We sought the share of Te replaced by Se at which the formation energy of Bi4AsTe4Br (C2/m) reaches -0.3125 eV/atom within 0.0050 eV/atom, using PBEsol+D3(BJ) calculations in SIESTA. Calculations are available only at the following settings: 0, 25, 50, 75 and 100 %.

We began at 0 %, which yields -0.2538 eV/atom. Since the initial calculation was performed at the extreme setting and already exceeded the target, the search could continue in one direction only. The setting 25 % was examined next and yielded -0.2723 eV/atom. A linear estimate from the last two results places the target near 79 %. At the closest available setting, 75 %, we obtain -0.3247 eV/atom. The runs at 25 % and 75 % enclose the target, and the next run, at 50 %, gives -0.3016 eV/atom. Between the neighbouring settings 50 % and 75 %, the computed values enclose the target of -0.3125 eV/atom, yet both lie outside the tolerance. The best available result is therefore that of 50 %, -0.3016 eV/atom. On linear interpolation, the target would be reached at approximately 62 %.

For reference, all calculations are collected below in the sequence in which they were carried out.

```
share replaced (%)  formation energy (eV/atom)
0                                      -0.2538
25                                     -0.2723
75                                     -0.3247
50                                     -0.3016
```